A crystal with a bulk modulus of 284.2 GPa within 6.0 GPa is sought among 11 crystals of space group Cm. The calculations, performed one candidate at a time, employ PET-OMat-S in UPET. Earlier calculations provide the volume per atom for every candidate, as summarised in the following table.

| candidate | volume per atom (Å³) |
|---|---|
| Al5In3P8 | 22.8 |
| Ga4In2As3P3 | 24.1 |
| Al3GaIn2SbAs5 | 26.5 |
| Hf2TaNbWC5 | 11.6 |
| AlGa4InSb6 | 31.1 |
| Zn4Be2Te2Se3S | 22.8 |
| Cd3Hg3SeS5 | 27.2 |
| Nb3W3C5 | 11.8 |
| NiPdPt6Si8 | 14.9 |
| HfTi7Si8 | 15.3 |
| Ga5As2P3 | 22.0 |

Earlier results for crystals of space group Cm show that those with a larger volume per atom mostly have a lower bulk modulus. This tendency guides the choice of candidates.

We begin with Cd3Hg3SeS5, for which the bulk modulus comes out as 49.7 GPa. This result is too low, so a crystal with a smaller volume per atom is chosen next: Hf2TaNbWC5, with a volume per atom of 11.6 Å³. It gives 280.5 GPa. After two runs, Hf2TaNbWC5 is found to meet the target, with 280.5 GPa.